### Search over strain along [001] under uniaxial stress for a target band gap in SrSn2PbO6 (I-42m)

Using GPAW 26.7.0 with PBE, runs for SrSn2PbO6 (I-42m) at different values of strain along [001] under uniaxial stress are made until the band gap comes within 0.01 eV of 1.30 eV. Only -2, -1, 0, +1 and +2 % are available as settings for the runs.

Starting point 0 % yields 1.37 eV.

Above target so far. To find out which way to go, the next run is at -2 % and gives 1.44 eV.

A straight line through the last two runs reaches the target near +2.0 %. The nearest available setting is +2 %, which gives 1.29 eV.

This meets the tolerance. Search finished.